**Determination of the pressure that yields a prescribed volume per atom in SiC (P6_3mc)**

A sequence of runs with PBE in VASP is carried out to identify the pressure at which the volume per atom of SiC (P6_3mc) equals 10.27 Å³ within 0.03 Å³. The settings considered here are restricted to 0, 5, 10 and 15 GPa.

Starting at 0 GPa, the calculation gives 10.50 Å³. It is known that pressure lowers the volume per atom. With the current value too high, the calculation was therefore repeated at 10 GPa, which yielded 10.05 Å³. From a straight line through the two most recent results, the target is expected at about 5.1 GPa. The run is made at 5 GPa, the nearest available setting, and gives 10.26 Å³. The target is thus reached within the tolerance, and the search was completed after three runs.